Calculations with PBE in GPAW are used to locate the share of Bi replaced by Sb at which the mean nearest-neighbour distance of NaBiSe2 (Fd-3m) equals 2.951 Å to within 0.003 Å. Runs are available only at 0, 25, 50, 75 and 100 %.

Run 1 at 50 %: 2.959 Å. The value exceeds the target. With a single point the direction is unknown, so the next run is at 0 %, giving 2.998 Å. That moved away from the target. The search turns to the other side, at 75 %, giving 2.951 Å. The value falls inside the tolerance, and the search ends here.